# Identifying, among crystals that contain aluminium, a crystal with the required band gap

Calculations with GPAW 26.7.0, using LDA, are performed candidate by candidate in order to find which of 10 crystals that contain aluminium has a band gap of 1.0 eV, within 0.1 eV. Before these calculations, the structures were relaxed using PBE.

Each candidate's mean atomic mass is known from the outset and appears in the table that follows.

<table>
<tr><th>candidate</th><th>structure</th><th>mean atomic mass (u)</th></tr>
<tr><td>Al3Ga5N8</td><td>P3m1</td><td>33.9</td></tr>
<tr><td>Y2Al3Fe</td><td>R-3m</td><td>52.4</td></tr>
<tr><td>Al7Cu3Ir2Ru2</td><td>P4mm</td><td>69.0</td></tr>
<tr><td>AlGa2TlP4</td><td>Pm</td><td>61.8</td></tr>
<tr><td>AlGa4InN6</td><td>Cm</td><td>42.1</td></tr>
<tr><td>AlIn3O6</td><td>R3</td><td>46.7</td></tr>
<tr><td>AlGa3Sb3P</td><td>P3m1</td><td>79.1</td></tr>
<tr><td>BaAl2Si2</td><td>Pnma</td><td>49.5</td></tr>
<tr><td>LaYAl2O6</td><td>P4/mmm</td><td>37.8</td></tr>
<tr><td>GaAlSb2</td><td>Cm</td><td>85.1</td></tr>
</table>

In earlier results for crystals that contain aluminium, the mean atomic masses and band gaps have mostly moved in opposite directions, a higher mean atomic mass usually meaning a smaller band gap. The selection follows this pattern.

For AlGa4InN6, the first crystal calculated, the band gap is 1.6 eV. To lower the result, a candidate with a higher mean atomic mass is needed, and Y2Al3Fe (52.4 u) is calculated next, giving 0.0 eV. Joining the last two results by a straight line suggests a mean atomic mass near 46.0 u. Among those left, AlIn3O6 (46.7 u) is the nearest and gives 1.5 eV. The two most recent results, taken as lying on a straight line, indicate a mean atomic mass of approximately 48.6 u. BaAl2Si2, with 49.5 u, is closest to this and yields 0.0 eV. Taken together, the results so far and the rule that guided the search require the sought crystal to have a mean atomic mass between 46.7 u and 49.5 u, yet none of the candidates still untried falls within that interval. The closest result, 1.5 eV, was that of AlIn3O6.